## Search among crystals that contain sulfur for a target mean nearest-neighbour distance

PBEsol calculations in VASP 6.6.1 are run one candidate at a time to find which of 12 crystals that contain sulfur has a mean nearest-neighbour distance of 1.9560 Å, within 0.0200 Å.

Known values of mean atomic mass for all candidates are as follows.

<table>
<tr><th>candidate</th><th>mean atomic mass (u)</th></tr>
<tr><td>Ag2HgSiTe3S (Cm)</td><td>107</td></tr>
<tr><td>Sc2GeSnSb2S8 (C222)</td><td>56</td></tr>
<tr><td>Cs6ZnSnS6 (Cm)</td><td>84</td></tr>
<tr><td>Y3ScS4 (Pm-3m)</td><td>55</td></tr>
<tr><td>Li2NbVS6 (R-3)</td><td>35</td></tr>
<tr><td>HgPtS2 (P3m1)</td><td>115</td></tr>
<tr><td>KFeS2 (C2/c)</td><td>40</td></tr>
<tr><td>Cd5TeS4 (R-3m)</td><td>82</td></tr>
<tr><td>Sc2CuAgS4 (I-42m)</td><td>49</td></tr>
<tr><td>LaSc2S4Br (P4/mmm)</td><td>55</td></tr>
<tr><td>BPS4 (I-4)</td><td>28</td></tr>
<tr><td>In2Sb2Te4SeS (Imm2)</td><td>109</td></tr>
</table>

In earlier results for crystals that contain sulfur, crystals with a higher mean atomic mass mostly show a larger mean nearest-neighbour distance, and the candidates are chosen accordingly.

In2Sb2Te4SeS is the first candidate. Its mean nearest-neighbour distance is 2.9257 Å. Too high. Next comes BPS4, whose mean atomic mass is lower at 28 u, and it gives 1.9459 Å. This matches the target of 1.9560 Å within the tolerance, and after two runs the crystal sought has been found.